Finding a crystal with a chosen elastic constant C13 among crystals that contain silver

Which of 11 crystals that contain silver had an elastic constant C13 of 42.1 GPa, within 2.0 GPa? To find out, we calculated the elastic constant C13 of one candidate at a time, using PBEsol in the unnamed plane-wave code. Before starting, we collected the formation energy of every candidate from earlier calculations, as shown in the following table.

| candidate | structure | formation energy (eV/atom) |
|---|---|---|
| Y4CdAgHg2 | R-3m | -0.4897 |
| BeAg2GeS4 | I-4 | -0.4619 |
| AgRhIr2 | P3m1 | 0.1482 |
| Mg2AlAgS4 | I-42m | -1.1027 |
| Al2CuAg | P-6m2 | -0.0973 |
| Ca3Ag3SbAs2 | P-62m | -0.7895 |
| Ca3Ag3SbP2 | P-62m | -0.7605 |
| AgAuPd2Sn | P3m1 | -0.1920 |
| TiAl2Ag | P-6m2 | -0.2413 |
| Na2Ag2TeSe | P4/nmm | -0.5504 |
| CuAgSn | R-3m | 0.0588 |

From earlier results we knew that, for crystals that contain silver, the elastic constant C13 mostly rose with the formation energy. So when we needed a higher elastic constant C13, we looked at candidates with a higher formation energy.

The first candidate was BeAg2GeS4, and its elastic constant C13 came out as 63.8 GPa.

The result was above the target. We therefore picked Ca3Ag3SbP2, with a lower formation energy of -0.7605 eV/atom, and got 41.9 GPa.

Since this matched the target of 42.1 GPa closely enough, we had found the crystal we wanted.